I search 10 crystals of space group P6/mmm for a density of states near the Fermi level of 0.142 states/eV per atom ± 0.008 states/eV per atom, calculating one candidate after another with LAK in VASP 6.6.1. The table below lists the mean nearest-neighbour distance of every candidate, taken from earlier calculations.

```
candidate	mean nearest-neighbour distance (Å)
ZrNbB4	2.0521
TiB2	1.9656
LaPt5	2.8146
ScNbB4	2.0316
YB2	2.1844
YGa2	2.6985
NaAlPt3	2.6211
TiNbB4	1.9976
HfNbB4	2.0397
ScB2	2.0619
```

Earlier results for crystals of space group P6/mmm show that those with a larger mean nearest-neighbour distance mostly have a higher density of states near the Fermi level. I use this to guide the choice.

My first run is for TiNbB4. The density of states near the Fermi level is 0.246 states/eV per atom. The result is above the target. Next is TiB2, whose mean nearest-neighbour distance is smaller at 1.9656 Å. It gives 0.140 states/eV per atom. This is the crystal I was looking for, so the search ends here.